To find out which share of Pb replaced by Mg gives PbS (rock salt) a mean nearest-neighbour distance of 2.82 Å, within 0.02 Å, we carry out a series of PBEsol calculations in VASP 6.6.1. Calculations are available only at the following settings: 0, 25, 50, 75 and 100 %.

Starting at 100 %, the result is 2.59 Å. The opening run was placed at the edge of the range of settings. Its result fell short of the target, which leaves only the settings on one side to explore. Moving to 75 % gives 2.71 Å. Drawing a straight line through the two most recent results, the target lies at roughly 52 %. At the nearest setting, 50 %, the result is 2.81 Å. That is close enough to the target of 2.82 Å, and the search stops.